Screening crystals that contain aluminium for a target shear modulus

Which of 9 crystals that contain aluminium has a shear modulus of 48 GPa, to within 5 GPa? We calculate the shear modulus for one candidate at a time, using r2SCAN in the unnamed code. The table below lists the mean nearest-neighbour distance of each candidate, taken from earlier calculations.

<table>
<tr><th>candidate</th><th>mean nearest-neighbour distance (Å)</th></tr>
<tr><td>AlP (NiAs type)</td><td>2.5195</td></tr>
<tr><td>Al2Co (antifluorite)</td><td>2.4308</td></tr>
<tr><td>Sc4AlInN6 (Cmmm)</td><td>2.1664</td></tr>
<tr><td>AlCoCuRu (P4mm)</td><td>2.4871</td></tr>
<tr><td>AlIn2AsP2 (Cm)</td><td>2.4503</td></tr>
<tr><td>AlInAsP (P3m1)</td><td>2.4792</td></tr>
<tr><td>Al3AsN2 (I-4m2)</td><td>2.0202</td></tr>
<tr><td>AlInSbAs (P3m1)</td><td>2.5636</td></tr>
<tr><td>Sc2AlN3 (I4/mmm)</td><td>2.0862</td></tr>
</table>

For crystals that contain aluminium, earlier results suggest that the shear modulus is mostly lower where the mean nearest-neighbour distance is larger. This is our guide in choosing the next candidate.

We begin with AlIn2AsP2, which gives a shear modulus of 37 GPa. The result is below the target, so the next candidate should have a smaller mean nearest-neighbour distance. We choose Sc4AlInN6, with 2.1664 Å, and get 152 GPa. Using a linear estimate from the last two results, the target should lie at a mean nearest-neighbour distance of about 2.4231 Å. The nearest candidate left is Al2Co, at 2.4308 Å, which gives 55 GPa. Here the search finishes, and it has not turned up the crystal we wanted. Based on our results and on the rule used to choose candidates, a mean nearest-neighbour distance between 2.4308 Å and 2.4503 Å would be expected, but none of the candidates still untried has one. Of everything we computed, Al2Co's value of 55 GPa was the closest.